## Searching among films with (11-20) faces for a chosen ionisation energy

Which of 9 films with (11-20) faces has an ionisation energy of 4.459 eV, within 0.060 eV? Calculations with r2SCAN in VASP 6.6.1 are run for one candidate at a time.

The starting point is the band gap of each candidate, taken from earlier calculations. The table lists them.

\begin{tabular}{lrrr}
\hline
candidate & crystal structure & film & band gap (eV) \\
\hline
LaAlO3(11-20) & R-3c & 5.4 Å & 4.2 \\
YAlO3(11-20) & R-3c & 5.3 Å & 4.6 \\
Sn2TeSe(11-20) & R-3m & 4.3 Å & 1.2 \\
Al4PN3(11-20) & P3m1 & 6.5 Å & 1.9 \\
InSb(11-20) & wurtzite & 9.2 Å & 1.3 \\
MgZnO2(11-20) & P3m1 & 6.5 Å & 2.7 \\
Si(11-20) & R-3 & 16.4 Å, H-capped & 0.5 \\
Zn4HgTe5(11-20) & R3m & 4.4 Å & 2.3 \\
CsCd4As3(11-20) & R-3m & 11.2 Å & 0.2 \\
\hline
\end{tabular}

The choice among candidates rests on a trend seen earlier for films with (11-20) faces. There, a higher ionisation energy mostly accompanies a larger band gap.

The search starts with Zn4HgTe5(11-20), which gives 5.547 eV. The value exceeds the target, so the search moves to a smaller band gap. The next candidate, CsCd4As3(11-20), has 0.2 eV. It yields 4.016 eV. A straight line through the last two results puts the target at a band gap of about 0.8 eV. Of the remaining candidates, Si(11-20) comes nearest, with 0.5 eV. It gives 4.485 eV. It meets the target of 4.459 eV within the tolerance. The search ends after three runs.